# Selection of crystals of space group P6/mmm by density

This entry searches 12 crystals of space group P6/mmm for a density of 6.32 g/cm³, within 0.30 g/cm³. Each candidate is calculated in turn with revPBE+D3(BJ) in VASP.

Known values of mean atomic mass for the candidates:

| candidate | mean atomic mass (u) |
|---|---|
| TlBi2 | 207.45 |
| GaIr3Si2 | 117.09 |
| La2O3 | 65.16 |
| ZrAs | 83.07 |
| Ti | 47.87 |
| HfB2 | 66.70 |
| Ge | 72.63 |
| MgB2 | 15.31 |
| ZrB2 | 37.61 |
| Si | 28.09 |
| CaB2 | 20.57 |
| TiB2 | 23.16 |

The choice is guided by earlier results for crystals of space group P6/mmm. In these, a higher mean atomic mass mostly comes with a higher density.

The search starts with La2O3. The result is 4.76 g/cm³.

Below the target. The search turns to ZrAs, whose mean atomic mass is 83.07 u, a higher value. Its result is 6.53 g/cm³.

That is close enough to 6.32 g/cm³. This crystal is the one looked for.